**Search for the share of Ta replaced by Ag at which Ta (bcc) reaches a given lattice parameter a**

The search looks for the share of Ta replaced by Ag that brings the lattice parameter a of Ta (bcc) to 3.255 Å within 0.003 Å, using PBEsol calculations in VASP. Calculations can be run at 0, 12.5, 50 and 100 % and at no other settings.

The first run, at 100 %, gives 3.224 Å. The value from the first run, made at an end of the range, is too low. The settings left all lie on one side. The next run uses 12.5 % and yields 3.266 Å. Drawing a straight line through the last two runs puts the target at about 35 %. The run at 50 %, nearest to it, gives 3.254 Å. That is close enough to 3.255 Å, and no further runs are made.